Searching crystals of space group P-42m for a given elastic constant C44

Target: elastic constant C44 equal to 21.23 GPa within 1.00 GPa, among 8 crystals of space group P-42m. Method LDA, code CP2K 2026.2, one candidate per run. The table lists the formation energy for each candidate, from previous calculations.

| candidate | formation energy (eV/atom) |
|---|---|
| Ga4SbAsP2 | -0.283 |
| Al4SbAsP2 | -0.443 |
| ZnAl2Te4 | -0.455 |
| Al4Bi2SbAs | -0.138 |
| In4SbAsP2 | -0.156 |
| CaCdHg6S8 | -0.532 |
| Si5GeSn2 | 0.112 |
| Al2HgTe4 | -0.377 |

Among crystals of space group P-42m, a higher formation energy has mostly gone with a higher elastic constant C44 in earlier results, so the search uses that. I started with In4SbAsP2. Result: 35.72 GPa. That is above target. Next is Al2HgTe4, with a lower formation energy of -0.377 eV/atom. Result: 21.49 GPa. That is close enough to 21.23 GPa to be within the tolerance, so this crystal is the one sought.